Searching among crystals of space group Pnnm for a wanted density

Among 8 crystals of space group Pnnm, I searched for the one whose density is 10.9 g/cm³, with a tolerance of 0.2 g/cm³. I calculated the density for each candidate in turn using LDA in the unnamed plane-wave code. Since the mean atomic mass was already available for all candidates, I collected it in this table.

```
candidate  mean atomic mass (u)
PtGe2                       113
FeB4                         20
Al2SiO5                      20
FeAs2                        69
Al2O3                        20
CO2                          15
FeSe2                        71
SnO2                         50
```

My choice was guided by a trend in earlier results for crystals of space group Pnnm: those with a higher mean atomic mass mostly also have a higher density.

For FeB4, the first candidate, I got a density of 4.8 g/cm³. To bring the result up, I went to PtGe2, which has a higher mean atomic mass (113 u). Its result was 11.0 g/cm³. So this is the crystal I was searching for, and I stopped at this point.